Target: a lattice parameter a of 4.125 Å, within 0.060 Å. Candidates: 12 crystals with the cubic perovskite structure. Method: SevenNet-l3i5 in SevenNet, one candidate per run.

The table lists the mean atomic mass of each candidate, which is already known.

```
candidate	mean atomic mass (u)
SrSiO3	33
BaGeO3	52
BaSnO3	61
YAlO3	33
MgAgF3	38
KAgF3	41
TlNiF3	64
HfGeO3	60
AgNbO3	50
KCdCl3	52
SrSbO3	51
CsPbCl3	89
```

Among crystals with the cubic perovskite structure, those with a higher mean atomic mass mostly have a larger lattice parameter a, according to earlier results. The search uses this trend.

For BaSnO3, the first candidate, the lattice parameter a is 4.188 Å. Too high, so a crystal with a lower mean atomic mass is tried: HfGeO3, at 60 u, which gives 4.089 Å. The target is met by HfGeO3, at 4.089 Å. In total, we made two runs.